The question here is which of 12 crystals of space group P3m1 has a volume per atom of 20.976 Å³, within 0.600 Å³. The volume per atom is calculated for one candidate at a time with PET-OMat-S+D3(BJ) in UPET 0.3.1.

Already known for all candidates, the mean atomic mass is collected in the table below.

| candidate | mean atomic mass (u) |
|---|---|
| GaIn5P6 | 69.1 |
| Zr2Sn3Se5S5 | 72.9 |
| GaIn3Se3S | 85.4 |
| W3MoSe4S4 | 91.0 |
| Cd2SO | 68.2 |
| GaAl3N4 | 25.8 |
| MgCdSeS | 61.9 |
| YScAlN3 | 33.8 |
| ZrVSnS6 | 50.4 |
| ScGaInN3 | 45.3 |
| AlGa2N3 | 34.7 |
| MgZn2CdSe4 | 72.9 |

Within crystals of space group P3m1, earlier results show that the volume per atom is mostly larger where the mean atomic mass is higher. This tendency guides the selection. A first calculation for YScAlN3 yields 11.238 Å³. With the value too low, Cd2SO follows, having a higher mean atomic mass of 68.2 u. It gives 20.658 Å³. The tolerance is satisfied, which identifies this crystal as the one the search was looking for.